**Searching crystals that contain tantalum for a target minimum direct gap**

Here we go through 11 crystals that contain tantalum, calculating the minimum direct gap of one at a time with PBE+rVV10L in VASP, until one reaches 1.61 eV within 0.09 eV. We took the structures as relaxed with PBEsol and did not relax them again. Each candidate's mean atomic mass is available in advance, as listed below.

```
candidate           mean atomic mass (u)
Ta3NbO10 (Pm)                       56.8
TaNbCu6Se8 (P-42m)                  80.4
TaAlO4 (P2/c)                       45.3
LaTaO4 (Cmc2_1)                     64.0
TaNbCu6Te8 (P-42m)                 104.7
Ta2O5 (Cmmm)                        63.1
TaAlO4 (Pc)                         45.3
Li3TaO4 (I4/mmm)                    33.2
TaAlO4 (Pnc2)                       45.3
TaBiO4 (Cmmm)                       75.7
Y2TaNbO8 (C2)                       48.3
```

Among crystals that contain tantalum, a higher mean atomic mass has in earlier results mostly gone with a smaller minimum direct gap, and we use this to pick the next candidate.

First we calculate TaAlO4 (P2/c) and obtain 3.94 eV. The result is above the target. Next is TaNbCu6Te8, with a higher mean atomic mass of 104.7 u, which gives 1.26 eV. The result is below the target. Next is TaNbCu6Se8, with a lower mean atomic mass of 80.4 u, which gives 1.66 eV. This crystal is the one we were looking for.